The aim of this part is to find the isotropic strain at which the volume per atom of Rh (fcc) reaches 14.56 Å³, to within 0.10 Å³, using PBE calculations in the unnamed plane-wave code. Only the settings -1.48, -0.79, 0, +1.13 and +4.03 % were available for the runs.

The search begins at 0 %, where the result is 14.05 Å³. It is known that a stretched lattice has more volume per atom. As the current value was too low, this pointed towards +4.03 %, and that run returned 15.84 Å³. A linear estimate from the last two runs puts the target near +1.15 %, so I chose the nearest available setting, +1.13 %, where the result is 14.55 Å³. This is close enough to the target of 14.56 Å³, so the search ended after three runs.